Which biaxial strain in the (10-10) plane gives ZnSiN2 (R3m) a strain normal to the plane of -1.0 %, within 0.2 %? This is found by calculation, with r2SCAN+rVV10 in the unnamed plane-wave code. The available settings are -3, -1.5, +1.5 and +3 %, and no others.

At +3 %, the first calculation gives -1.9 %.

So far the result is too low. It is known that a crystal that is stretched in a plane usually gets thinner across it. The search therefore moves to -1.5 %, which gives 1.1 %.

On a linear estimate the target lies at about +1.7 %. The nearest setting that can be used is +1.5 %. It gives -1.0 %.

The result is within the tolerance. The search is complete after three runs.

All runs described above, in the order they were made:

```
strain (%)  normal strain (%)
3                        -1.9
-1.5                      1.1
1.5                      -1.0
```